Choosing the biaxial strain in the (0001) plane that gives WS2 (P6_3/mmc) a target band gap

This search seeks the biaxial strain in the (0001) plane for which the band gap of WS2 (P6_3/mmc) equals 1.583 eV within 0.009 eV. All runs are HSE06+D3(BJ) calculations in VASP. Structure relaxation had been done separately with r2SCAN+D3(BJ). Only the settings -0.75, 0, +0.75 and +1.5 % are available for calculation.

Starting at 0 %, the result is 1.564 eV. The result is below the target. A second run at +0.75 % is needed to find the direction. It gives 1.483 eV.

The result moved away from the target. A run on the other side, at −0.75 %, gives 1.587 eV. The deviation from 1.583 eV is within the tolerance. In total, the search took three runs.